A search over biaxial strain in the (010) plane for a target in-plane stress of WGeO4 (Pnna)

This section searches for the biaxial strain in the (010) plane that brings the in-plane stress of WGeO4 (Pnna) to 0.92 GPa, within 0.20 GPa. All runs use PET-OMAD-S in UPET 0.3.1. We can only run the calculations at -1, -0.5, +0.5 and +1 %.

The first run, at −0.5 %, gives −1.01 GPa.

The current value is too low, and more stretching needs more tensile stress. The next setting is therefore +0.5 %. It returns 0.94 GPa.

The search stops here, with two runs in total, because this value matches 0.92 GPa closely enough.

By interpolation between the runs, the value of exactly 0.92 GPa corresponds to about +0.490 %.